### Screening of crystals that contain rhenium with respect to band gap

The aim was to find which of 10 crystals that contain rhenium has a band gap of 1.074 eV to within 0.040 eV. Candidates were calculated one after another with SIESTA at the RPBE level. All calculations were performed on geometries previously relaxed with PBE. Values of the mean atomic mass, available for all candidates beforehand, are collected below.

\begin{tabular}{lr}
\hline
candidate & mean atomic mass (u) \\
\hline
Ru3Re (P6\_3/mmc) & 122 \\
Re2N (P6\_3/mmc) & 129 \\
K2ReCl6 (Fm-3m) & 53 \\
K2ReI6 (Fm-3m) & 114 \\
K2ReI4Cl2 (I4/mmm) & 94 \\
K2ReICl5 (I4mm) & 63 \\
NbReSi (P-62m) & 102 \\
Re3MoO12 (P4/mmm) & 53 \\
K2ReI3Cl3 (Fmm2) & 83 \\
TaCoRe (P3m1) & 142 \\
\hline
\end{tabular}

Candidates were selected with the help of earlier results for crystals that contain rhenium, which show that a higher mean atomic mass mostly coincides with a smaller band gap.

A value of 1.124 eV was obtained for the first candidate, K2ReCl6.

A crystal with a higher mean atomic mass was required, since the result was too high. For K2ReI3Cl3, with 83 u, the calculation yielded 0.825 eV.

This result is too low, so a crystal with a lower mean atomic mass was chosen next: K2ReICl5, whose mean atomic mass is 63 u. It gave 1.057 eV.

Agreement within the tolerance was thereby obtained, and the search among the crystals was ended after three runs.